The question here is which pressure brings the lattice parameter c of Al4CoNi3 (P4/mmm) to 11.4889 Å within 0.0050 Å. It is answered with SevenNet-0 calculations in SevenNet. The choice is limited to 0, 1.5, 3 and 6 GPa, because runs were possible only at these settings.

The search begins at 6 GPa, and the result there is 11.4443 Å. Up to this point the value was too low. It is known that pressure usually shortens the lattice parameters, so the search moved to 3 GPa and obtained 11.4858 Å. This is within the tolerance, so the search ended after two runs.